**Worked solution: matching the lattice parameter a of MgZn4O5 (I-4m2) by choice of pressure**

I want the pressure at which MgZn4O5 (I-4m2) has a lattice parameter a of 3.1967 Å, to within 0.0020 Å. To find it, I run rigid-ion Morse calculations in LAMMPS 22 Jul 2025. I can only carry out calculations at 0, 2.5, 5 and 7.5 GPa and at no other setting.

A first run at 5 GPa yields 3.1806 Å. So far the value is too low. From physics, pressure usually shortens the lattice parameters. I therefore continue with 0 GPa, and the result is 3.2144 Å. A linear estimate from the last two runs puts the target at about 2.6 GPa. I use the nearest setting, 2.5 GPa, and obtain 3.1967 Å. With this I have met the target of 3.1967 Å after three runs.

Here is the full list of runs, kept in the order I ran them.

```
pressure (GPa)	a (Å)
5	3.1806
0	3.2144
2.5	3.1967
```